### Matching a desired mean nearest-neighbour distance across crystals that contain indium

Among 10 crystals that contain indium, we searched for one with a mean nearest-neighbour distance of 2.475 Å, within 0.030 Å, calculating one candidate at a time with UPET 0.3.1 at the PET-OMat-S level.

The mean atomic mass of each candidate, which was already known, is listed in the following table.

```
candidate,structure,mean atomic mass (u)
Ga2InSbP2,Imm2,73
InBPN,R3m,43
ScAl2GaIn2N6,Cm,40
GaInB6Sb8,Amm2,76
AlGaIn2As3P,Pm,73
Al3InNi4,Im-3m,54
Sc3GaInN5,Cm,39
In4Ni,Ccce,104
HfInFeCo,F-43m,102
V2InC,P6_3/mmc,57
```

Earlier results for crystals that contain indium show that those with a higher mean atomic mass mostly have a larger mean nearest-neighbour distance. This guides the choice among the candidates.

The search starts with In4Ni, which yields a mean nearest-neighbour distance of 2.702 Å. The value lies above the target, and the next candidate, Ga2InSbP2, has a lower mean atomic mass of 73 u. It yields 2.474 Å. The search therefore ends with this crystal, which is the one that was sought.